Target density of states near the Fermi level in films that contain nitrogen

Which of 12 films that contain nitrogen has a density of states near the Fermi level of 0.43 states/eV per atom, within 0.02 states/eV per atom? We calculate the density of states near the Fermi level for one candidate at a time with PBE in CP2K.

The table lists the mean nearest-neighbour distance of each candidate from earlier calculations.

| candidate | crystal structure | film | mean nearest-neighbour distance (Å) |
|---|---|---|---|
| WMoN(110) | I4_1md | 6.0 Å | 2.003 |
| TiN(001) | rock salt | 8.3 Å | 2.046 |
| TiWN2(10-10) | P-3m1 | 9.8 Å | 2.052 |
| ZrNb2N3(11-20) | – | 9 Å, Zr at the surface | 2.185 |
| InN(110) | rock salt | 9.8 Å | 2.279 |
| Ti2CN(110) | P4/mmm | 6.4 Å | 2.093 |
| TaN(11-20) | WC type | 8.8 Å | 2.152 |
| VN(110) | zinc blende | 4.6 Å | 1.859 |
| TiMoN2(10-10) | P-3m1 | 7.4 Å | 2.086 |
| Ba4Ca6N5(11-20) | – | 9 Å, Ba at the surface | 2.391 |
| NbN(10-10) | NiAs type | 5.1 Å | 2.137 |
| Ti2N(110) | I4_1/amd | 5.8 Å | 1.990 |

In earlier results for films that contain nitrogen, the mean nearest-neighbour distance and the density of states near the Fermi level mostly move in opposite directions. A larger mean nearest-neighbour distance points to a lower density of states near the Fermi level. This guides the search.

First we calculate TiN(001). The density of states near the Fermi level is 0.53 states/eV per atom.

This is too high. So a crystal with a larger mean nearest-neighbour distance is next: Ti2CN(110), with 2.093 Å. It gives 0.31 states/eV per atom.

A linear estimate from the last two results gives a mean nearest-neighbour distance of about 2.067 Å. The closest remaining candidate is TiWN2(10-10), at 2.052 Å. The result is 0.37 states/eV per atom.

No crystal was found. The mean nearest-neighbour distance of the wanted crystal is expected to lie between 2.046 Å and 2.052 Å, given the results and the rule that guided the search. None of the remaining candidates falls there. The nearest value came from TiWN2(10-10): 0.37 states/eV per atom. The search used three runs in total.